## Tuning the surface energy of CdS (wurtzite) by thickness of a film with (10-10) faces

We searched for the thickness of a film with (10-10) faces that brings the surface energy of CdS (wurtzite) to 0.310 J/m² within 0.004 J/m², calculating each setting with PBE in GPAW. The available runs are restricted to 3.6, 7.3, 10.9 and 14.6 Å, and intermediate settings were not computed.

Starting at 14.6 Å, we obtain 0.326 J/m².

With the first run at an extreme setting giving too high a value, there was only one way to go, and 7.3 Å was run next, giving 0.311 J/m². This is within the tolerance, which ends the search after two runs.